The objective was a formation energy of −1.86 eV/atom, within 0.10 eV/atom, from one of 11 crystals of space group P4/mmm. Candidates were calculated one after another in GPAW with PW91. The candidates and their known mean atomic mass were as follows.

| candidate | mean atomic mass (u) |
|---|---|
| ScAgSe2 | 78 |
| Y2ScAlO6 | 35 |
| TaVC2 | 64 |
| CuIr | 128 |
| ZrTaB2 | 73 |
| BaSrF4 | 50 |
| Lu2ScAlO6 | 52 |
| HfTaC2 | 96 |
| Sr2InAgO4 | 58 |
| HfTiC2 | 63 |
| IrRu | 147 |

The candidates were ordered using a trend found in earlier results for crystals of space group P4/mmm: those with a higher mean atomic mass mostly had a higher formation energy.

Run one was done for HfTiC2 and gave −0.89 eV/atom. To bring the value down, a lower mean atomic mass was needed. Y2ScAlO6, at 35 u, was calculated and returned −3.17 eV/atom. With the result too low, the search moved to a higher mean atomic mass: Lu2ScAlO6 (52 u), which gave −3.02 eV/atom. Since the value fell short of the target, Sr2InAgO4 was chosen for its higher mean atomic mass of 58 u. The result was −1.81 eV/atom. This crystal fulfilled the target, −1.86 eV/atom, and the search ended after four runs.